A crystal with a formation energy of -0.67 eV/atom, to within 0.08 eV/atom, is to be found among 11 crystals that contain silicon. Each candidate is calculated in turn with MACE-MPA-0+D3(BJ) in MACE.

The mean nearest-neighbour distance of each candidate, known from earlier calculations, is listed in the following table.

\begin{tabular}{lr}
\hline
candidate & mean nearest-neighbour distance (Å) \\
\hline
SiGeO4 (Pmmm) & 1.822 \\
LaScSi2O7 (C2) & 1.741 \\
SiGeO4 (P2) & 1.665 \\
ZrSi2GeO8 (P2/m) & 1.828 \\
HfSiGeSnO8 (I-4m2) & 1.784 \\
Al2InSi3C3N3 (P31m) & 1.861 \\
Co2SiGe (P2\_1) & 2.325 \\
MgSiN2 (Pna2\_1) & 1.824 \\
Ti4Ni4Si3Ge (P-43m) & 2.385 \\
Ti3Si3N8 (Pm) & 1.774 \\
SnSiO4 (Ima2) & 1.731 \\
\hline
\end{tabular}

Earlier results for crystals that contain silicon show that those with a larger mean nearest-neighbour distance mostly have a higher formation energy. This was used to guide the choice of candidates.

HfSiGeSnO8 is calculated first. A formation energy of -2.40 eV/atom is obtained. With the result too low, Co2SiGe is taken next, as its mean nearest-neighbour distance of 2.325 Å is larger. It gives -0.51 eV/atom. The last value lies above the target. Moving to a smaller mean nearest-neighbour distance, ZrSi2GeO8 (1.828 Å) is calculated, and -2.70 eV/atom is obtained. Since the value is too low, a candidate with a larger mean nearest-neighbour distance is chosen. Al2InSi3C3N3 (1.861 Å) gives -0.66 eV/atom. The target -0.67 eV/atom is thereby met, so this crystal was taken as the one looked for.